**Finding the pressure at which TiSiSn2O8 (P3m1) reaches a target density**

Which pressure gives TiSiSn2O8 (P3m1) a density of 2.56 g/cm³, within 0.01 g/cm³? Runs with PET-MAD-S 1.6+D3(BJ) in UPET are carried out until this is settled. The setup permits calculations at 0, 1, 2, 3 and 4 GPa, and no other values can be chosen.

The first run, at 0 GPa, gives 2.54 g/cm³. Because the current value is too low and pressure raises the density, the setting is moved accordingly. The run at 2 GPa gives 2.58 g/cm³. A straight line through the last two runs reaches the target at about 1.0 GPa. The nearest available setting is 1 GPa, which gives 2.56 g/cm³. With this value the target of 2.56 g/cm³ is met within the tolerance, and the search is finished.